Using GPAW with rSCAN, I determine which of 10 crystals with the rock-salt structure has a mean nearest-neighbour distance of 2.6524 Å, to within 0.0200 Å, by calculating one candidate after another.

The candidates and their known mean atomic masses:

```
candidate	mean atomic mass (u)
YBi	148.9
PbTe	167.4
PbSe	143.1
ZnSe	72.2
PbS	119.6
LaAs	106.9
CoSi	43.5
YTe	108.3
SrTe	107.6
InSb	118.3
```

In earlier results for crystals with the rock-salt structure, the ones with a higher mean atomic mass have mostly shown a larger mean nearest-neighbour distance. This guides which candidate I try next.

The first candidate is PbS, which gives 2.9828 Å. With the result above the target, I go to a lower mean atomic mass and calculate ZnSe (72.2 u). It gives 2.6555 Å. With this crystal the target is met, and I end the search after two runs.